We search 13 films that contain cobalt for a density of states near the Fermi level of 0.54 states/eV per atom, allowing 0.04 states/eV per atom. The density of states near the Fermi level of each candidate is computed separately with PBEsol in the unnamed code. Earlier calculations already provide the mean nearest-neighbour distance for every candidate, listed here.

```
candidate           crystal structure                     film  mean nearest-neighbour distance (Å)
CoPt(11-20)                   WC type                    5.4 Å                                2.439
Li2Mg4CoAu(11-20)                R-3m                    6.8 Å                                2.664
CoRuSiGe(100)                    P2_1                    9.2 Å                                2.318
Ca5Co6Pd4Si10(100)                  –  10 Å, Pd at the surface                                2.417
CoRuSi2(001)                     P2_1                    9.1 Å                                2.323
Co5Si3Ge2(100)                   C2/m                   17.9 Å                                2.313
Fe2CoNi2(110)                  I4/mmm                    3.5 Å                                2.382
Co2Ru3B10(100)                      –   7 Å, Co at the surface                                1.852
CoNiRu2(110)                     Pmmm                    8.4 Å                                2.481
CoCuSi2(010)                        –  11 Å, Cu at the surface                                2.283
Ti2Co(100)                     I4/mmm                   11.8 Å                                2.488
Co4SiGe3(010)                      Cm                    5.5 Å                                2.286
Fe5CoNi2(010)                    Cmm2                    9.6 Å                                2.398
```

Earlier results for films that contain cobalt show that those with a larger mean nearest-neighbour distance mostly have a higher density of states near the Fermi level. This guides the choice of candidates.

First, CoPt(11-20): the result is 1.45 states/eV per atom.

Since the value is above the target, we turn to CoCuSi2(010), with a smaller mean nearest-neighbour distance of 2.283 Å. It returns 0.50 states/eV per atom.

This crystal falls within the tolerance and is therefore the match. The search took two runs.